We want to find the pressure at which the density of FeSi (P2_13) comes to 6.92 g/cm³, to within 0.02 g/cm³, using LDA calculations in GPAW. We can run the calculation at 0, 4, 8, 12 and 16 GPa, but not at settings between these values.

The first run, at 0 GPa, gives 6.64 g/cm³. Our current value was too low. Physics helps here: pressure raises the density. That fixes the side of the next setting, 4 GPa, and the run there gave 6.74 g/cm³. Taking a straight line through the last two runs, we expect the target near 11.2 GPa. The run at 12 GPa, the nearest setting available, gives 6.93 g/cm³. That meets the target of 6.92 g/cm³ within the tolerance, which ends the search after three runs.

All runs mentioned above appear in the table below, in the same order in which they were made.

| pressure (GPa) | density (g/cm³) |
|---|---|
| 0 | 6.64 |
| 4 | 6.74 |
| 12 | 6.93 |